Here the strain along [100] under uniaxial stress is varied until the transverse strain of Ba2RuO4 (I4/mmm) lies within 0.08 % of 0.83 %. Every run uses PBEsol and the program Quantum ESPRESSO 7.5. It should be borne in mind that the computations are limited to -2, -1, +1 and +2 %.

At -1 % the calculation gives 0.40 %. Our value is too low at this stage. Since a crystal that is stretched in one direction usually shrinks across it, the next setting to try is -2 %, and it gives 0.81 %. This is within the tolerance, so the search stops here.